### Finding the shear strain between [001] and [110] that gives BaSnO3 (cubic perovskite) a chosen minimum optical phonon frequency

For BaSnO3 (cubic perovskite), the minimum optical phonon frequency should reach 103.3 cm⁻¹, within 0.9 cm⁻¹. The shear strain between [001] and [110] needed is found with PBE in VASP. The choice is limited to 0, +1.2, +2.4 and +3.6 %, since runs are possible only there.

A first run at 0 % yields 113.3 cm⁻¹. At the first setting, which lies at one end of those available, the value is too high. It follows that the next candidate is +1.2 %. This run gives 109.3 cm⁻¹.

The last step went the right way but not far enough, so the next run is at +2.4 %. It gives 105.1 cm⁻¹. Right direction, not far enough: the next run, at +3.6 %, gives 100.8 cm⁻¹. The neighbouring settings +2.4 % and +3.6 % bracket the target of 103.3 cm⁻¹, but neither result lies within the tolerance. The closest is +2.4 %, with 105.1 cm⁻¹. A straight line between the two results reaches the target at about +2.9 %.